Here is how I looked for the strain along the line at right angles to a shortest lattice vector under uniaxial stress that brings the electron affinity of BiSb5Se9 (single layer) to 4.89 eV, within 0.01 eV. All runs used WC in GPAW 26.7.0 with local orbitals. All structures had been relaxed beforehand with PBEsol. Keep in mind that the calculations can only be done at 0, +0.8, +1.6 and +2.4 %.

At +1.6 %, the first result was 4.85 eV.

Since the value was too low and a single run gives no direction, I tried +2.4 % next and got 4.91 eV. Neither of the adjacent settings +1.6 % and +2.4 % gets within the tolerance, although 4.89 eV lies between what they give. The best of them is +2.4 %, with 4.91 eV. By linear interpolation the target would be reached at about +2.13 %, which is not one of the available settings.